The target is a mean nearest-neighbour distance of 2.67 Å for HgZnTe2 (Cm), with a tolerance of 0.01 Å. The setting varied is share of Zn replaced by Cd. Each run is a PBEsol calculation in GPAW. The settings that can be computed are 0, 33.3, 66.7 and 100 %.

The search starts at 66.7 %. The result there is 2.73 Å. The value lies above the target. A second point is needed. At 100 %, the result is 2.81 Å.

The next setting comes from a straight line through the last two runs, which gives about 42 %. The nearest available choice is 33.3 %. The run there gives 2.70 Å. The last two points, joined by a straight line, meet the target at about 15 %. The closest setting on offer is 0 %. There the value is 2.67 Å. That is within the allowed distance from 2.67 Å. The search is complete.

The table below lists every run in chronological order.

| share replaced (%) | mean nearest-neighbour distance (Å) |
|---|---|
| 66.7 | 2.73 |
| 100 | 2.81 |
| 33.3 | 2.70 |
| 0 | 2.67 |